Biaxial strain in the (001) plane as a control on the density of MgZnO2 (P4/mmm)

The task was to find the biaxial strain in the (001) plane that brought the density of MgZnO2 (P4/mmm) to 5.207 g/cm³, within 0.020 g/cm³. Calculations were done with PBEsol in Quantum ESPRESSO 7.5. Only the settings -3, -1.5, 0, +1.5 and +3 % were accessible to the calculations.

A first run at 0 % gave 5.292 g/cm³.

The result so far was too high. It is known that stretching a crystal usually lowers its density, so +1.5 % was chosen next and gave 5.203 g/cm³.

The value was within the tolerance, which ended the search.